The task is to find the number of layers at which PtS2 (CdI2 type) has a band gap of 0.437 eV, to within 0.070 eV, using calculations with PBE in PySCF 2.15.1. The crystal structures used here had been relaxed beforehand with PBE+D3(BJ). For this task, the runs have been set up at 1, 2, 3 and 4 layers and at no other settings.

As a starting point we take 1 layer, and the result is 1.851 eV. Since the first run already sat at an end of the range and came out too high, the search can only move the other way. 2 layers gives 0.821 eV. We are closer now, but not yet there, so we continue in the same direction to 3 layers and obtain 0.579 eV. The result improved but did not reach the target, so we continue to 4 layers, where the calculation gives 0.403 eV. This result is within the tolerance, which completes the search.